The task for Zr2Ti3N5 (R-3m) is to find the biaxial strain in the (0001) plane that brings its volume per atom to 10.559 Å³, within 0.010 Å³, using PBE calculations in VASP. Runs can be done at -1, -0.5, 0, +0.5 and +1 % only.

Run 1, at 0 %, comes out at 10.627 Å³. With the value too high and the fact that stretching a crystal usually gives it more volume, -0.5 % is the next setting to run. It yields 10.562 Å³. This meets the tolerance. Search finished.